Using PBEsol in VASP 6.6.1, we calculate the maximum gap near the Fermi level of 13 barium-doped crystals one by one until one reaches 3.10 eV within 0.10 eV.

The distance to the site's neighbours of each candidate is known from earlier calculations:

| candidate | crystal structure | defect | mean distance to neighbours (Å) |
|---|---|---|---|
| CsRbH2 | P4/mmm | Ba-doped, cell of 32 atoms | 2.8550 |
| LaAlTe3 | I-4m2 | Ba-doped, cell of 25 atoms | 3.3220 |
| Y2TaNbO8 | C2 | Ba-doped, cell of 24 atoms | 2.5773 |
| CaHF | half-Heusler | Ba-doped, cell of 24 atoms | 2.5503 |
| CsKSI3Br3 | R3m | Ba-doped, cell of 36 atoms | 3.6482 |
| Sr2PH | P3m1 | Ba-doped, cell of 36 atoms | 3.0732 |
| K2MoO4 | C2/m | Ba-doped, cell of 28 atoms | 2.7121 |
| PbTiO3 | P4mm | Ba-doped, cell of 30 atoms | 2.7635 |
| Cs2YAgCl6 | Fm-3m | Ba-doped, cell of 40 atoms | 2.9324 |
| KZnF3 | cubic perovskite | Ba-doped, cell of 40 atoms | 2.8119 |
| NaLaScNbO6 | C2/m | Ba-doped, cell of 40 atoms | 2.7291 |
| La2TiZnO6 | R-3 | Ba-doped, cell of 30 atoms | 2.6449 |
| LuYO3 | P3m1 | Ba-doped, +1% biaxial strain in the (0001) plane, cell of 30 atoms | 2.5234 |

Among barium-doped crystals, a larger distance to the site's neighbours has mostly gone with a smaller maximum gap near the Fermi level in earlier results, and the choice follows this.

The first candidate is Ba-doped Sr2PH, with a maximum gap near the Fermi level of 1.50 eV. Since the value is too low, we pick Ba-doped La2TiZnO6, whose distance to the site's neighbours is smaller at 2.6449 Å. The result is 3.03 eV. That matches the target of 3.10 eV, so this crystal is the one sought. The search ends after two runs.